Locating the pressure at which Ca2ZrTiO6 (P4/mmm) attains a given mean nearest-neighbour distance

The aim of this series is to determine at which pressure the mean nearest-neighbour distance of Ca2ZrTiO6 (P4/mmm) reaches 2.113 Å, within 0.001 Å. Calculations with rigid-ion Morse in LAMMPS are used to answer this. Calculations can be carried out only at the following settings: 0, 3, 6 and 9 GPa.

The initial run was made at 6 GPa and produced 2.093 Å. Because pressure usually brings the atoms closer together, a value that is too low indicates which side of the range to pursue. The run at 3 GPa was chosen on that basis and yields 2.103 Å. On a straight-line estimate through the last two results, the target lies at about 0.0 GPa. The next run was therefore made at 0 GPa, the nearest possible setting, and gave 2.114 Å. This value agrees with the target of 2.113 Å within the tolerance, and the search ends here.

A summary of every run described above follows, listed in the order in which the runs were completed.

| pressure (GPa) | mean nearest-neighbour distance (Å) |
|---|---|
| 6 | 2.093 |
| 3 | 2.103 |
| 0 | 2.114 |